Searching among crystals that contain hafnium for a target formation energy

Using PBEsol in VASP, we compute the formation energy of 10 crystals that contain hafnium one by one until a candidate reaches −2.4111 eV/atom within 0.1000 eV/atom. The following table gives the known mean atomic mass of each candidate.

```json
[
  {"candidate": "MgHfCdGeO6 (R3)", "mean atomic mass (u)": 48.38},
  {"candidate": "ZrHfSnPb3O9 (P3m1)", "mean atomic mass (u)": 76.93},
  {"candidate": "HfMnSi2Pb2 (C2/m)", "mean atomic mass (u)": 117.33},
  {"candidate": "Hf2TiSi3O12 (P2)", "mean atomic mass (u)": 37.84},
  {"candidate": "ScHfGa4 (Pmmm)", "mean atomic mass (u)": 83.72},
  {"candidate": "HfMnCu2S4 (I-42m)", "mean atomic mass (u)": 61.09},
  {"candidate": "ZrHfSn2O6 (R3m)", "mean atomic mass (u)": 60.31},
  {"candidate": "HfSiO4 (R-3m)", "mean atomic mass (u)": 45.10},
  {"candidate": "Zr3HfO8 (I-42m)", "mean atomic mass (u)": 48.35},
  {"candidate": "Zr2HfSn3N8 (C2/m)", "mean atomic mass (u)": 59.22}
]
```

In earlier results for crystals that contain hafnium, crystals with a higher mean atomic mass mostly show a higher formation energy. The search relies on this trend.

Our first calculation, for Zr2HfSn3N8, gives −0.7923 eV/atom.

To bring the value down, we move to HfSiO4, which has a lower mean atomic mass (45.10 u). Its result is −2.6206 eV/atom.

A linear estimate from the last two results places the target near a mean atomic mass of 46.72 u. The nearest remaining candidate, Zr3HfO8 with 48.35 u, yields −3.5675 eV/atom.

Against expectation, the result for Zr3HfO8 is further from the target, so the mean atomic mass gives only partial guidance. We keep searching. A higher mean atomic mass should raise the result, so we calculate MgHfCdGeO6, with 48.38 u, and find −2.3969 eV/atom.

With this result inside the tolerance, the search identifies this crystal and concludes after four runs.